We search 10 crystals that contain germanium for one with a longitudinal speed of sound of 7.986 km/s, within 0.200 km/s, and calculate each candidate in turn with MACE-MPA-0 in MACE 0.3.16.

Previous calculations supply the mean nearest-neighbour distance for all candidates. We list them here.

```
candidate      structure  mean nearest-neighbour distance (Å)
Si5GeC4            I-4m2                                 1.95
V2Mo2Si5Ge3         Amm2                                 2.59
WMoSi2Ge2           P4mm                                 2.62
CoNi2IrGe4            Pm                                 2.39
GeC          zinc blende                                 2.00
ThGeO4          I4_1/amd                                 1.88
Pt4SiGe3            I4mm                                 2.49
GeSe                 R3m                                 2.69
Ru8SiGe7              R3                                 2.46
HfNb3Ge4            Pmmn                                 2.67
```

Earlier results for crystals that contain germanium suggest a rule of thumb. If the mean nearest-neighbour distance is larger, the longitudinal speed of sound is mostly lower, and this steers the search.

We begin with Ru8SiGe7 and obtain a longitudinal speed of sound of 5.492 km/s.

The value falls short, and GeC (mean nearest-neighbour distance 2.00 Å, which is smaller) comes next, giving 7.665 km/s.

A straight line through the last two results puts the target at a mean nearest-neighbour distance of about 1.93 Å. Of the crystals left, Si5GeC4 comes nearest, with 1.95 Å. It gives 8.965 km/s.

The search ends here without a match. The results so far and the search rule place the wanted crystal at a mean nearest-neighbour distance between 1.95 Å and 2.00 Å, but none of the untried candidates falls in that range. The closest result is that of GeC, at 7.665 km/s.